A screen of crystals that contain hafnium by density

Which of 10 crystals that contain hafnium has a density of 8.883 g/cm³, within 0.200 g/cm³? The density is calculated for one candidate at a time. The calculations use PET-OMat-S in UPET 0.3.1.

No calculation is needed for the mean atomic mass. It is known for every candidate, as listed.

| candidate | mean atomic mass (u) |
|---|---|
| ZrHfC2 (Pmmn) | 73 |
| Zr2Hf2CN3 (P3m1) | 74 |
| HfTi2C3 (P-3m1) | 52 |
| Zr3HfO8 (R-3m) | 48 |
| HfSi5N8 (Pm) | 31 |
| HfTi3O8 (Cmmm) | 38 |
| ZrHf3Mn8 (P3m1) | 89 |
| Hf2TiWO8 (Pm) | 60 |
| HfNi3 (R-3m) | 89 |
| Ca2Hf2S3O3 (Fmm2) | 58 |

The choice is guided by earlier results. In crystals that contain hafnium, the mean atomic mass and the density mostly rise together. A higher mean atomic mass points to a higher density.

Start with HfSi5N8. The calculation gives 4.396 g/cm³.

The result is below the target. A crystal with a higher mean atomic mass is needed. HfNi3 has a mean atomic mass of 89 u, and it gives 11.470 g/cm³.

The last two results define a straight line. That line meets the target at a mean atomic mass near 68 u. So ZrHfC2 is next, at 73 u. It yields 9.533 g/cm³.

The result is above the target. A crystal with a lower mean atomic mass is needed. Hf2TiWO8 has a mean atomic mass of 60 u, and it gives 8.176 g/cm³.

In all, four runs were made. None of them gave the wanted crystal. By the rule that guided the search, its mean atomic mass should be between 60 u and 73 u. No untried candidate has a mean atomic mass in that range. The closest value, 9.533 g/cm³, was found for ZrHfC2.